We want the biaxial strain in the (010) plane at which the effective electron mass of LuYTa2O8 (P2) reaches 1.804 mₑ, within 0.003 mₑ, and we find it with PBEsol calculations in VASP 6.6.1. Here the calculations cover -2.4, -1.2, 0, +1.2 and +2.4 % and no other settings.

Running first at 0 %, we get 1.753 mₑ. We're below the target, but with a single run we can't tell which direction helps. So we run at +2.4 % and get 1.810 mₑ. The target falls between what we get at 0 % and at +2.4 %. We try +1.2 %, in between, and it gives 1.794 mₑ. Between +1.2 % and +2.4 % there is no other setting, and the target of 1.804 mₑ lies between their results. Neither is within the tolerance, so we report the closer one, +2.4 %, with 1.810 mₑ. Linear interpolation puts the target at about +1.9 %.

Let's put every run in one table, in the order we made them.

| strain (%) | electron mass (mₑ) |
|---|---|
| 0 | 1.753 |
| 2.4 | 1.810 |
| 1.2 | 1.794 |